Which of 10 crystals that contain gallium has an elastic constant C13 of 37 GPa, to within 2 GPa? Candidates are calculated one after another with MACE-MPA-0 in MACE.

The following table lists the mean nearest-neighbour distance of the candidates, taken from previous calculations.

```
candidate   structure  mean nearest-neighbour distance (Å)
Al2Ga6As7P       P3m1                               2.4653
Al6GaAs6P         R3m                               2.4542
Sc2AlGaP4        P3m1                               2.4399
GaAuTe2           R3m                               2.6884
Ti6AlGaC2      P4/mmm                               2.2415
Ba3Ga2O6       I4/mmm                               2.1868
GaAlP2           P3m1                               2.3845
Y2GaInO6           R3                               2.1028
Al2GaB3P6        P3m1                               2.1043
AlGa3PN3         P3m1                               2.0015
```

Earlier results for crystals that contain gallium show that those with a larger mean nearest-neighbour distance mostly have a lower elastic constant C13. This trend guides the choice of the next candidate.

1. Calculated first, Al2GaB3P6 gives an elastic constant C13 of 51 GPa.
2. With the value too high, Ti6AlGaC2 is chosen next for its larger mean nearest-neighbour distance of 2.2415 Å. The calculation returns 96 GPa.
3. With Ti6AlGaC2, the value departs from the target rather than approaching it, so the mean nearest-neighbour distance cannot be the sole guide. The search is continued. With the value too high, GaAuTe2 is chosen next for its larger mean nearest-neighbour distance of 2.6884 Å. The calculation returns 25 GPa.
4. Too low. The search turns to Al2Ga6As7P, whose mean nearest-neighbour distance of 2.4653 Å is smaller, and finds 38 GPa.

With this result inside the tolerance, the crystal sought has been found after four runs.